Pressure required for a target lattice parameter a in Sr2ZrRuO6 (I4/m)

The target is a lattice parameter a of 5.616 Å for Sr2ZrRuO6 (I4/m), within 0.003 Å, and the setting to be found is the pressure. All runs use r2SCAN in VASP 6.6.1. Calculations can be run only at the following settings: 0, 1.5, 3 and 4.5 GPa.

We start at 0 GPa, which gives 5.667 Å. So far the result is too high. It is known that pressure usually shortens the lattice parameters, and this points to 3 GPa as the next setting. That run gives 5.632 Å. A linear estimate from the last two runs puts the target at about 4.4 GPa. We run the nearest available setting, 4.5 GPa, and get 5.615 Å. This is within the tolerance, so the search ends here after three runs.